Screening crystals of space group Cmm2 for a target longitudinal speed of sound

Which of 13 crystals of space group Cmm2 has a longitudinal speed of sound of 5.558 km/s, within 0.100 km/s? We calculate the longitudinal speed of sound with MACE-MPA-0 in MACE, one candidate at a time.

The volume per atom of each candidate is known from earlier calculations and is listed in the table below.

```json
[
  {"candidate": "Zr2HfSiO8", "volume per atom (Å³)": 11.71},
  {"candidate": "Zr2GeSnO8", "volume per atom (Å³)": 12.22},
  {"candidate": "Zr2HfTa5Si4", "volume per atom (Å³)": 17.20},
  {"candidate": "Ti2GeSnO8", "volume per atom (Å³)": 10.89},
  {"candidate": "Si5Sn2C", "volume per atom (Å³)": 20.74},
  {"candidate": "Ba2CaTi3O9", "volume per atom (Å³)": 13.12},
  {"candidate": "Hf2GeSnO8", "volume per atom (Å³)": 11.89},
  {"candidate": "ScHf2NbO8", "volume per atom (Å³)": 12.53},
  {"candidate": "Si5Sn2Pb", "volume per atom (Å³)": 26.06},
  {"candidate": "Ta2NbW3", "volume per atom (Å³)": 17.15},
  {"candidate": "Zr2TiTa5Si4", "volume per atom (Å³)": 16.86},
  {"candidate": "Ti2Cr2CN3", "volume per atom (Å³)": 8.78},
  {"candidate": "Cu2Ag2SO", "volume per atom (Å³)": 19.37}
]
```

Earlier results for crystals of space group Cmm2 show that those with a larger volume per atom mostly have a lower longitudinal speed of sound, and we use this to guide the choice. Starting with Ti2GeSnO8, we obtain 7.824 km/s. The result is too high. Going to a larger volume per atom leads us to Cu2Ag2SO (volume per atom 19.37 Å³), with a result of 3.432 km/s. We next take Zr2TiTa5Si4, whose volume per atom of 16.86 Å³ is closest to the linear estimate of 15.27 Å³ from the last two results. It gives 5.554 km/s. This crystal therefore meets the target of 5.558 km/s, and the search is complete.